Using PBE+D3(BJ) in SIESTA 5.4.2, we will search for the biaxial strain in the (0001) plane at which the band gap of SiC (wurtzite) comes to 2.19 eV, allowing a deviation of 0.01 eV. You cannot pick any value you like here. Runs are possible at -0.8, 0, +0.8 and +1.6 %, and at no other settings.

As a first run, we take +1.6 %. This gives 2.39 eV. Because we started at an extreme setting and the result was too high, there is only one direction left to go. Next comes +0.8 %, which gives 2.38 eV.

We are moving the right way but have not arrived. A run further on, at 0 %, gives 2.28 eV. A straight line through the last two runs reaches the target at about -0.72 %. The nearest available setting is -0.8 %, which gives 2.18 eV. That is within the tolerance of the target, so the search is finished.